Let's find, for SiC (P6_3mc), the biaxial strain in the (0001) plane at which the volume per atom is 10.365 Å³, allowing 0.040 Å³ either way. The calculations are done with PET-OMAD-S+D3(BJ) in UPET. The runs available to us cover -2.4, -1.2, 0, +1.2 and +2.4 %, and nothing in between.

At 0 %, the first calculation comes out at 10.169 Å³. So far the result is too low. We know that stretching a crystal usually gives it more volume. That points us to +1.2 %, which comes out at 10.390 Å³. Here the result is inside the tolerance, and the search is done after two runs. An interpolation between the runs gives about +1.06 % as the setting for exactly 10.365 Å³.